**Screening crystals of space group P3m1 by minimum direct gap**

The search covers 13 crystals of space group P3m1 and seeks a minimum direct gap of 1.25 eV, within 0.10 eV. Each step is one LDA calculation in CP2K.

Each candidate's formation energy, as found in earlier calculations, is given in the table.

| candidate | formation energy (eV/atom) |
|---|---|
| B2PN | -0.4781 |
| ScAl2InN4 | -1.3507 |
| ScGe2SbTe5 | -0.4118 |
| ScAlP2 | -0.7340 |
| Ga3InSe2S2 | -0.6078 |
| YAl4BN6 | -1.4213 |
| ZrSi3O8 | -3.0140 |
| Ge2SnTe2Se | -0.1515 |
| GaAl3N4 | -1.5344 |
| Si3SnC4 | 0.1381 |
| Si5Ge11 | 0.0301 |
| GaInAsP | -0.2668 |
| Zn2AsI | -0.3460 |

Earlier results for crystals of space group P3m1 show that those with a higher formation energy mostly have a smaller minimum direct gap. This guides the choice.

Starting with ScAl2InN4, the calculation gives 1.69 eV. Since the value is too high, the next candidate has a higher formation energy: ScAlP2, with -0.7340 eV/atom. Result: 1.67 eV. The value exceeds the target, so the choice moves to a higher formation energy. B2PN (-0.4781 eV/atom) gives 1.24 eV. This crystal meets the target 1.25 eV, and the search ends.